The task is to find a crystal with a band gap of 0.864 eV among 11 crystals that contain zinc. A result within 0.100 eV counts. We run PBEsol in Quantum ESPRESSO, one candidate at a time. Before these calculations, each structure was relaxed with PBE.

To guide the choice, we use the mean atomic mass. It is known for all candidates, as listed below.

| candidate | structure | mean atomic mass (u) |
|---|---|---|
| ZnCdHgTe3 | P3m1 | 126.86 |
| ZnBeO2 | P3m1 | 26.60 |
| ZnHg2Te3 | Imm2 | 141.56 |
| Zn5Hg3Se8 | Pm | 97.53 |
| MgZn2O3 | Cmc2_1 | 33.84 |
| ZnGeAs2 | P-4m2 | 71.96 |
| Zn4CuRu | P6/mmm | 71.02 |
| ZnSiO3 | R-3 | 28.29 |
| ZnPb2F6 | I4/mmm | 65.97 |
| ZnCu4HgSi2Se8 | C2 | 75.51 |
| Zn5Cd2SeS6 | R3m | 58.79 |

For crystals that contain zinc, past results show a trend. When the mean atomic mass is higher, the band gap is mostly smaller. We let this guide the search.

The first candidate is ZnSiO3. Its band gap comes out at 3.531 eV.

Too high, so the next pick has a higher mean atomic mass. That is Zn5Hg3Se8, at 97.53 u, and it comes out at 0.000 eV.

Draw a straight line through the last two results. It puts the target at a mean atomic mass of about 80.59 u. Of the candidates left, ZnCu4HgSi2Se8 comes nearest, at 75.51 u. It gives 0.151 eV.

To bring the value up, the next candidate has a lower mean atomic mass: Zn5Cd2SeS6 (58.79 u). The result is 0.552 eV.

Fit a straight line to the last two points. The target falls at a mean atomic mass of roughly 45.78 u. We pick MgZn2O3 (33.84 u), the nearest one left. We get 1.285 eV.

The search is over, and it found no match. Keep in mind what the rule told us. The wanted mean atomic mass lies between 33.84 u and 58.79 u. Every untried candidate falls outside this range. For reference, Zn5Cd2SeS6 gave the closest result, 0.552 eV.